### Matching a required effective hole mass within a set of crystals that contain sulfur

An effective hole mass of 2.423 mₑ, with a tolerance of 0.030 mₑ, is to be found among 11 crystals that contain sulfur. Each candidate is calculated separately with r2SCAN in VASP 6.6.1. For each candidate, band gap is already known from earlier calculations and is listed here:

```
candidate    structure  band gap (eV)
CuSiBiS            R3m          0.339
CsLuSeS         P2_1/m          2.203
BeCd2SeS2         Imm2          2.063
Sc2CdS4            I-4          2.714
InAgSeS     I2_12_12_1          0.620
Sc2Ge2Te4S          Cm          1.049
Zn4TeSeS2           Cm          1.434
CdPbSeS         P6_3mc          1.417
Zn6TeS5           P31m          2.312
Mg5TeS4           I4/m          2.716
CaZn6CdS8        P-42m          2.461
```

Previous results on crystals that contain sulfur were used as a guide. For these, a larger band gap has mostly been accompanied by a larger effective hole mass.

The first candidate is BeCd2SeS2, for which an effective hole mass of 0.381 mₑ is obtained.

This is too low, so a crystal with a larger band gap is taken next: Sc2CdS4, with a band gap of 2.714 eV. It gives 2.427 mₑ.

The search therefore stops here, since this is the crystal that was sought.